Finding the thickness of a hydrogen-capped film with (110) faces at which SiC (zinc blende) has a desired ionisation energy

Using VASP with LDA, we searched for the thickness of a hydrogen-capped film with (110) faces that brought the ionisation energy of SiC (zinc blende) to 5.252 eV, within a tolerance of 0.007 eV. Only the settings 4.6, 6.1, 7.7 and 9.2 Å were available for the calculations.

At 4.6 Å, the initial run resulted in 5.393 eV. With the first result too high at an end of the available range, all remaining candidates lay on a single side. 6.1 Å was tried next and gave 5.314 eV. Since the last change was in the correct direction but too small, we continued to 7.7 Å and obtained 5.268 eV. Continuing in the same direction beyond the last setting, a run at 9.2 Å gave 5.248 eV. The target of 5.252 eV was thus met within the tolerance, and no further runs were made.